This search asks which biaxial strain in the (0001) plane gives Ge3N4 (P6_3/m) a volume per atom of 11.94 Å³, within 0.03 Å³. The calculations are done with PBEsol in GPAW. Runs can be done at -3.6, -2.4, -1.2 and 0 %, but not at any setting in between or beyond.

The first run, at -1.2 %, gives 12.33 Å³. Physics helps here: stretching a crystal usually gives it more volume. As the current value is too high, we move to -3.6 %. The result is 11.92 Å³. This result is close enough, so no further runs are needed. For exactly 11.94 Å³, interpolation between the runs gives a setting of about -3.48 %.